One candidate at a time, calculations with TPSS in VASP 6.6.1 determine the effective electron mass until one of 11 crystals that contain phosphorus gives 0.157 mₑ within 0.010 mₑ. The calculations use crystal structures relaxed beforehand with another method, r2SCAN. The table below lists the band gap for each candidate, taken from earlier calculations.

| candidate | structure | band gap (eV) |
|---|---|---|
| Al2Ga3InAs5P | Cm | 0.83 |
| Li14P2N6O3 | P-3 | 3.91 |
| Al2Ga2SbAs2P | Ama2 | 0.83 |
| Al2Ga2SbAs2P | Aem2 | 0.80 |
| Y2MgP2Br2 | R3m | 1.31 |
| Al2AsP | Ima2 | 1.34 |
| Sc3Al3Ga2P8 | Cmm2 | 0.96 |
| AlGa4InAs5P | Cm | 0.70 |
| Al8SbAs4PN2 | Fmm2 | 0.56 |
| Al5InP4N2 | Pm | 0.60 |
| Ga5InAs5P | Cm | 0.55 |

Earlier results for crystals that contain phosphorus show that those with a larger band gap mostly have a larger effective electron mass. This guides the choice of candidates.

The first candidate is AlGa4InAs5P. Its effective electron mass is 0.051 mₑ. That is too low, so the next candidate has a larger band gap: Y2MgP2Br2, with a band gap of 1.31 eV. It gives 0.401 mₑ. The value is too high, so Al2Ga2SbAs2P (Aem2), with a smaller band gap of 0.80 eV, comes next and gives 0.150 mₑ. The search ends here, after three runs, with this crystal as the answer.